A survey of crystals that contain copper in pursuit of a target formation energy

Among 10 crystals that contain copper, the search is for a crystal with a formation energy of -1.0296 eV/atom, allowing 0.0500 eV/atom. Each candidate's formation energy is computed in turn with r2SCAN in the unnamed plane-wave code. As a guide, the following table gives the mean atomic mass of each crystal, already known.

```
candidate              mean atomic mass (u)
CuIrMo2 (P4mm)                        111.9
Cu2AuPdSn2 (I4mm)                     111.3
CdCu2SnO4 (P312)                       52.8
AlCuRh (half-Heusler)                  64.5
CuPt (WC type)                        129.3
Cu2Ru (CdI2 type)                      76.1
ZnCuO2 (R3m)                           40.2
Cu2SnSb (P-6m2)                        91.9
LiGa2CuTe4 (I-42m)                     90.0
MgCuPb2O4 (P4/mmm)                     70.8
```

Previous results for crystals that contain copper reveal that the mean atomic mass and the formation energy tend to rise together, those with a higher mean atomic mass mostly having a higher formation energy. This helps to narrow the search. The first candidate is LiGa2CuTe4, whose formation energy comes out as -0.5222 eV/atom. With the value above the target, AlCuRh is chosen for its lower mean atomic mass of 64.5 u. Its result is -0.1240 eV/atom. Contrary to expectation, AlCuRh lies further from the target. The mean atomic mass alone does not decide the outcome, and the search goes on. Since the value is too high, the next candidate should have a lower mean atomic mass. ZnCuO2, with 40.2 u, gives -1.0499 eV/atom. With this value close to -1.0296 eV/atom, the search has found its crystal after three runs.